We want to find the strain along [0001] under uniaxial stress at which Co6NiPt (P-6m2) has a density of 11.07 g/cm³, give or take 0.01 g/cm³. To do so, we run calculations with EAM in LAMMPS. Only the following settings can be computed: -1.6, -0.8, 0, +0.8 and +1.6 %.

The first run, at 0 %, gives 11.11 g/cm³. It is known that stretching a crystal usually lowers its density. Because the result obtained so far is too high, the next run uses +1.6 %, and it yields 11.04 g/cm³. Following a straight line through the latest two runs leads to roughly +0.91 %. At +0.8 %, the closest setting, the value is 11.07 g/cm³. With this, the target of 11.07 g/cm³ is met within the tolerance, and no further runs are needed.